Calculations with PET-OMat-S+D3(BJ) in UPET serve to determine the biaxial strain in the (10-10) plane at which SiC (wurtzite) reaches a c-axis lattice thermal conductivity at 300 K of 566.46 W/(m K), within 9.00 W/(m K). The accessible settings are limited to -2.25, -1.5, -0.75 and 0 %, and no intermediate values can be run.

At -0.75 %, the first run gives 508.37 W/(m K). Since the value is too low and a single run gives no direction, a second run follows at -2.25 %, giving 620.89 W/(m K). A straight line through the last two runs reaches the target at about -1.52 %. The nearest available setting is -1.5 %, which gives 567.59 W/(m K). The search is complete, since this value is within the tolerance.